Among 10 crystals that contain hafnium, the crystal with a maximum zone-centre phonon frequency without LO shift of 612 cm⁻¹, within 8 cm⁻¹, was searched for by calculating candidates individually with PET-OMat-S in UPET 0.3.1. Values of bulk modulus for each candidate, taken from earlier calculations, are listed below.

| candidate | bulk modulus (GPa) |
|---|---|
| Hf2Ti2CrC5 (R-3m) | 231.13 |
| Hf5NbN6 (P2/m) | 256.31 |
| HfNb3Mo2C3 (P3m1) | 209.69 |
| HfNb2WSi4 (Pm) | 183.17 |
| Hf3Ta2Si (P6_3/mmc) | 132.89 |
| Hf2SiC (R-3m) | 159.94 |
| ZrHfTi2Si8 (Amm2) | 125.51 |
| HfTiN2 (R3m) | 189.35 |
| HfW5N6 (P-6m2) | 350.66 |
| Hf4GaN3 (P6_3/mmc) | 189.55 |

For crystals that contain hafnium, previous calculations indicate that those with a higher bulk modulus mostly also have a higher maximum zone-centre phonon frequency without LO shift, and the next candidate was chosen on this basis.

We began with HfNb2WSi4, for which the maximum zone-centre phonon frequency without LO shift was calculated to be 425 cm⁻¹. To raise the value, a candidate with a higher bulk modulus was selected. HfW5N6, with 350.66 GPa, gave 616 cm⁻¹. The search therefore converged on HfW5N6, which gave 616 cm⁻¹, after two runs.